# Searching crystals of space group Pm-3m for a given transverse speed of sound

We seek, among 10 crystals of space group Pm-3m, a crystal whose transverse speed of sound is 3.601 km/s, to within 0.100 km/s. Candidates are calculated one after another with PBE in GPAW.

The mean atomic mass of every candidate is already known. The table lists it.

\begin{tabular}{lr}
\hline
candidate & mean atomic mass (u) \\
\hline
GePb3Se4 & 126 \\
CdPb3Se4 & 131 \\
Sc3AlC & 35 \\
Sc3InC & 52 \\
Sc3TlC & 70 \\
TaMo3C4 & 65 \\
Sc3GaGe & 55 \\
LuTi3H8 & 27 \\
Sc3GaC & 43 \\
Pb4TeS3 & 132 \\
\hline
\end{tabular}

Among crystals of space group Pm-3m, a higher mean atomic mass has in earlier results mostly gone together with a lower transverse speed of sound. The search draws on this tendency.

The search starts with Sc3GaC. The result is 4.646 km/s. The result exceeds the target. We therefore turn to TaMo3C4, whose mean atomic mass of 65 u is higher. Its value is 4.136 km/s. Since the value is too high, the next candidate should have a higher mean atomic mass. For Sc3TlC (70 u), the result is 3.663 km/s. The result falls within the tolerance around the target. This crystal is therefore the one looked for, found after three runs.